At what biaxial strain in the (001) plane does the volume per atom of Ge2CO2 (I-4m2) come to 12.31 Å³, within 0.01 Å³? Calculations with PBE+D3 in CP2K answer this. The available settings are limited to -0.5, 0, +0.5 and +1 %.

Starting at 0 %, the result is 12.37 Å³. Our current value is too high, and stretching a crystal usually gives it more volume. The search therefore moves to −0.5 %, which gives 12.31 Å³. The result falls within the tolerance, so the search is finished after two runs.